I searched 10 crystals of two elements for a cohesive energy of 3.924 eV/atom, allowing 0.050 eV/atom either way, calculating one candidate at a time with PBEsol in VASP 6.6.1. I took the crystal structures as relaxed with HSE06 and did not relax them again.

Here are the candidates with their mean atomic mass, which I had before the search.

| candidate | structure | mean atomic mass (u) |
|---|---|---|
| InBr | Cmcm | 97 |
| CdSe | zinc blende | 96 |
| InCl | Cmcm | 75 |
| MgTe | wurtzite | 76 |
| MgSe | zinc blende | 52 |
| ZnS | wurtzite | 49 |
| InI | Cmcm | 121 |
| PbS | rock salt | 120 |
| MgO | wurtzite | 20 |
| MgS | zinc blende | 28 |

Among crystals of two elements, the earlier calculations mostly pair a higher mean atomic mass with a lower cohesive energy. I applied this rule only to crystals of two elements when choosing the next candidate.

The search began with InBr, which gave a cohesive energy of 2.773 eV/atom.

Too low. I picked ZnS next, with a lower mean atomic mass of 49 u, and obtained 3.282 eV/atom.

To bring the value up, I turned to a crystal with a lower mean atomic mass. That was MgO, at 20 u, which gave 5.193 eV/atom.

From a linear estimate through the last two results, the target lies near a mean atomic mass of 39 u. The closest remaining candidate is MgS, at 28 u. It gave 3.950 eV/atom.

That matches the target of 3.924 eV/atom within the tolerance, which makes this crystal the one sought. The search took four runs.